**Finding the biaxial strain in the (001) plane that gives TiO2 (Pbca) a chosen volume per atom**

The task: find the biaxial strain in the (001) plane at which TiO2 (Pbca) has a volume per atom of 10.86 Å³, within 0.02 Å³. We calculate with r2SCAN in VASP 6.6.1. The answer has to come from a fixed set of settings, because runs are possible only at -1.5, -0.75, 0, +0.75 and +1.5 %.

The first run, at 0 %, gives 10.77 Å³. The last value is too low, and stretching a crystal usually gives it more volume. So we step to +1.5 %, where the calculation returns 10.93 Å³. A straight line through the last two runs reaches the target at about +0.84 %. The nearest available setting is +0.75 %, which gives 10.85 Å³. We are now within the tolerance, so no further run is needed. The search takes three runs in total.